## Finding the right band gap among crystals of space group Pmn2_1

Which of 10 crystals of space group Pmn2_1 has a band gap of 2.817 eV, within 0.200 eV? We calculate the band gap for one candidate at a time with PBE0@PBE in GPAW 26.7.0. Before these calculations, all structures were relaxed with PBEsol.

For guidance, the table below gives the known mean atomic mass of every candidate.

| candidate | mean atomic mass (u) |
|---|---|
| GaInAsP | 73 |
| CdTeO4 | 51 |
| TaBiO4 | 76 |
| AlInAsP | 62 |
| AlBN2 | 16 |
| Zn3WN4 | 55 |
| CdSeO4 | 43 |
| LaTaO4 | 64 |
| In2TeS | 97 |
| GaAl3N4 | 26 |

Looking at earlier results for crystals of space group Pmn2_1, a higher mean atomic mass usually comes with a smaller band gap. The search makes use of this.

The first candidate is LaTaO4, with a band gap of 6.379 eV.

That is too high, so we turn to a crystal with a higher mean atomic mass: In2TeS, whose mean atomic mass is 97 u. It gives 1.278 eV.

The value falls short, so we move to TaBiO4, with a lower mean atomic mass of 76 u, and obtain 4.228 eV.

Taken together, the results and the rule behind the search suggest that the wanted crystal has a mean atomic mass somewhere between 76 u and 97 u. Among the candidates not yet tried, there is none in that range, and so the search closes without a match. Of everything computed, TaBiO4's 4.228 eV came nearest.